Searching crystals that contain oxygen for a target density

The task is to find, among 13 crystals that contain oxygen, one with a density of 5.081 g/cm³ within 0.200 g/cm³. Candidates are calculated one after another using vdW-DF2 in SIESTA 5.4.2.

The following table gives the known mean atomic mass for each candidate.

```
candidate	structure	mean atomic mass (u)
ScGaO3	P6_3/mmc	32.5
MgZrO3	Cm	32.7
FeO2	Fd-3m	29.3
K2O	antifluorite	31.4
Ba2TaBiO6	Pmm2	76.1
Ta2Zn2O7	C2/m	55.0
SiO2	P6_222	20.0
ScTaSi2O8	I-4m2	34.2
Zn2P2O7	C2/m	27.7
WMoO6	Amm2	47.0
BeO	zinc blende	12.5
Si2GeO6	C2	25.0
KTaO3	cubic perovskite	53.6
```

Earlier results for crystals that contain oxygen show that those with a higher mean atomic mass mostly have a higher density, and we use this to guide the choice. The search begins with K2O, for which the result is 2.258 g/cm³. The value lies below the target, and the next choice is therefore Ta2Zn2O7, with a higher mean atomic mass of 55.0 u. Its result is 6.360 g/cm³. The last two results, joined by a straight line, point to a mean atomic mass near 47.6 u. We therefore try WMoO6 (47.0 u), the nearest remaining candidate, and obtain 5.214 g/cm³. This crystal meets the requirement, so no further candidates need to be checked.